The question is which of 14 crystals of three elements has a band gap of 1.32 eV, within 0.20 eV. The band gap is calculated with HSE06 in VASP 6.6.1, one candidate after the other. The structures used here come from an earlier relaxation with PBEsol.

Known mean atomic mass of each candidate:

\begin{tabular}{lrr}
\hline
candidate & structure & mean atomic mass (u) \\
\hline
Sn2CO6 & C222 & 38.38 \\
Cs2PtF6 & Fm-3m & 63.88 \\
MnCN2 & P-6m2 & 23.74 \\
ZrCdO3 & R32 & 50.33 \\
HfTiO4 & P-4m2 & 48.39 \\
CaAuAs & P6\_3mc & 103.99 \\
BaCu2S2 & I4/mmm & 65.71 \\
ScGaSb2 & R-3m & 89.55 \\
ZnSe2O5 & Pbcn & 37.91 \\
Al2SbP & P-4m2 & 51.67 \\
Li2CN2 & I4/mmm & 10.78 \\
Pb3Se2S & Immm & 135.27 \\
GeSnTe2 & C2 & 111.63 \\
Zn3HgSe4 & P-43m & 89.08 \\
\hline
\end{tabular}

The choice follows a trend seen in earlier results for crystals of three elements. When the mean atomic mass is higher, the band gap is mostly smaller.

First we calculate ZnSe2O5. The band gap is 4.29 eV. This is too high. So a crystal with a higher mean atomic mass is next: ScGaSb2, with 89.55 u. It gives 0.00 eV. By a straight line through the last two points, the target lies at a mean atomic mass near 73.66 u. We pick BaCu2S2, with 65.71 u. It gives 1.34 eV. The search is complete. This is the crystal it was looking for.